For a set of 14 crystals that contain manganese, a candidate with a longitudinal speed of sound of 3.4 km/s, within 0.1 km/s, was sought. The calculations were performed with MACE and MACE-MPA-0, one candidate at a time. For each candidate, the mean nearest-neighbour distance obtained in earlier calculations is summarized in the table below.

```
candidate   structure  mean nearest-neighbour distance (Å)
MnFeNi9Pt        P4mm                                2.513
Mn3Au3Sn2        Amm2                                2.799
Mn2Ni3Cu3       P-4m2                                2.570
Mn2Al          I4/mmm                                2.415
Mn2InCuTe4      I-42m                                2.690
Mg2MnS3         I-4m2                                2.449
Mn2SiB         Pmn2_1                                2.094
SrMnSi2        I4/mmm                                2.623
MnFe2Co         P-6m2                                2.460
TiMnSbAs         P3m1                                2.602
NbVMn            Imma                                2.585
Ti2MnFe        P4/mmm                                2.565
MnFe2Ni          P3m1                                2.446
MnRh        CsCl type                                2.639
```

Among crystals that contain manganese, a larger mean nearest-neighbour distance has been found in earlier results to go mostly with a lower longitudinal speed of sound, and the selection was guided accordingly.

A value of 5.3 km/s was obtained for the first candidate, MnFe2Ni. As the value was too high, MnRh was taken next because of its larger mean nearest-neighbour distance of 2.639 Å. A value of 5.6 km/s was obtained. The result for MnRh moved away from the target, contrary to the rule of thumb, which indicates that the mean nearest-neighbour distance is not the only factor. The search was nevertheless continued. Since the value exceeded the target, Mn3Au3Sn2, with a larger mean nearest-neighbour distance of 2.799 Å, was calculated next, yielding 2.8 km/s. According to a linear estimate, the target corresponded to a mean nearest-neighbour distance of about 2.765 Å. The next candidate was Mn2InCuTe4 (2.690 Å), which gave 3.4 km/s. With this value, the crystal sought was found, and no further candidates were examined.